# Search for the biaxial strain in the (100) plane that gives Si2GeO6 (C222) the wanted minimum direct gap

The aim is to find the biaxial strain in the (100) plane at which Si2GeO6 (C222) has a minimum direct gap of 4.627 eV (within 0.020 eV), using PBEsol calculations carried out with GPAW. Runs are restricted to -2, -1, 0, +1 and +2 %.

The first run, at 0 %, gives 4.462 eV. One value that is too low does not indicate how the setting should change, so −1 % is tried next and gives 4.552 eV. The linear estimate based on the last two runs is about −1.8 %. Running at the nearest available setting, −2 %, yields 4.622 eV. The result meets the target of 4.627 eV within the tolerance, which ends the search.